Finding the thickness of a film with (110) faces at which TaC (zinc blende) reaches a target surface energy

We want a surface energy of 1.883 J/m² for TaC (zinc blende), within 0.010 J/m². The setting to change is the thickness of a film with (110) faces. All runs are SevenNet-l3i5 calculations in SevenNet. Only a fixed set of settings can be used. These are 3.4, 5.1, 6.8 and 8.5 Å.

At 3.4 Å, the first run gives 2.026 J/m². We started at an extreme setting. The value there is too high. This leaves settings on one side only. Next comes 5.1 Å, with a result of 1.880 J/m². That is within the tolerance, so the search stops here.